For Sn2SeS3 (Cm), the biaxial strain in the (100) plane is sought at which the mean nearest-neighbour distance equals 2.621 Å within a tolerance of 0.001 Å. The mean nearest-neighbour distance is calculated with PBE+D3(BJ) using the unnamed code. Calculations are available only at -1.5, -0.75, 0, +0.75 and +1.5 %.

The first run, at 0 %, gives 2.606 Å.
Stretching a crystal usually moves its atoms apart, as is known. As the value so far is too low, the search continues with +1.5 %, which produces 2.621 Å.
The result meets the target of 2.621 Å within the tolerance, so the search stops after two runs.